**Finding the biaxial strain in the (010) plane at which CaMgMo2N6 (Cm) reaches a target band gap**

For CaMgMo2N6 (Cm), we look for the biaxial strain in the (010) plane that gives a band gap of 0.32 eV within 0.01 eV. Each run is a calculation with vdW-DF in SIESTA 5.4.2. The crystal structures had been relaxed with r2SCAN before these calculations. Calculations can be carried out only at the following settings: -2, -1, 0, +1 and +2 %.

Starting at -2 %, the value comes out as 0.24 eV.

An extreme setting was tried first. Its result falls short of the target, which leaves settings on one side only. Next: 0 %, with 0.32 eV. This result lies within the tolerance of the target, and the search ends here.